The question is which of 13 chlorine-doped crystals reaches a change in volume per atom of 2.8 %, with a tolerance of 0.2 %. Candidates are calculated individually with PBEsol in VASP 6.6.1.

For each candidate, the distance to the site's neighbours from earlier calculations is given below.

<table>
<tr><th>candidate</th><th>crystal structure</th><th>defect</th><th>mean distance to neighbours (Å)</th></tr>
<tr><td>Si</td><td>diamond</td><td>Cl-doped, cell of 32 atoms</td><td>2.6802</td></tr>
<tr><td>LaTe</td><td>rock salt</td><td>Cl-doped, cell of 32 atoms</td><td>3.0733</td></tr>
<tr><td>Nb2SnC</td><td>P6_3/mmc</td><td>Cl-doped, cell of 32 atoms</td><td>2.3519</td></tr>
<tr><td>TiSn3Se2S6</td><td>Cm</td><td>Cl-doped, cell of 24 atoms</td><td>2.7089</td></tr>
<tr><td>PdS</td><td>NiAs type</td><td>Cl-doped, +2% biaxial strain in the (0001) plane, cell of 36 atoms</td><td>2.6725</td></tr>
<tr><td>CdSe</td><td>zinc blende</td><td>Cl-doped, cell of 32 atoms</td><td>2.7864</td></tr>
<tr><td>ZrHfC2</td><td>R-3m</td><td>Cl-doped, cell of 28 atoms</td><td>2.5203</td></tr>
<tr><td>NbNO</td><td>P2_1/c</td><td>Cl-doped, cell of 24 atoms</td><td>2.3802</td></tr>
<tr><td>ZrHf2CN2</td><td>P3m1</td><td>Cl-doped, cell of 24 atoms</td><td>2.4785</td></tr>
<tr><td>ScZrAgS4</td><td>Imma</td><td>Cl-doped, cell of 28 atoms</td><td>2.7184</td></tr>
<tr><td>YS</td><td>rock salt</td><td>Cl-doped, cell of 32 atoms</td><td>2.8457</td></tr>
<tr><td>Ta2O5</td><td>Pbam</td><td>Cl-doped, cell of 28 atoms</td><td>2.5159</td></tr>
<tr><td>AlInO3</td><td>R-3</td><td>Cl-doped, cell of 40 atoms</td><td>2.3460</td></tr>
</table>

The candidates are chlorine-doped crystals. For such chlorine-doped crystals, earlier results link a larger distance to the site's neighbours with a smaller change in volume per atom in most cases. The choice relies on this link. The search starts with Cl-doped AlInO3, which gives 4.1 %. The result is too high, so the next candidate has a larger distance to the site's neighbours: Cl-doped Ta2O5, at 2.5159 Å. It gives 5.6 %. For Cl-doped Ta2O5, the result departs from the rule of thumb and moves away from the target. Factors besides distance to the site's neighbours play a role here. The search proceeds. To bring the value down, Cl-doped CdSe is calculated next, with a larger distance to the site's neighbours of 2.7864 Å. It yields 1.2 %. Fitting a straight line to the last two points gives a target distance to the site's neighbours near 2.6880 Å. Cl-doped Si, with 2.6802 Å, is the nearest candidate left and gives 1.2 %. Since the value is below the target, a crystal with a smaller distance to the site's neighbours is chosen next. This is Cl-doped ZrHfC2 (2.5203 Å), which gives 2.8 %. The value falls inside the tolerance. This is the crystal the search was for.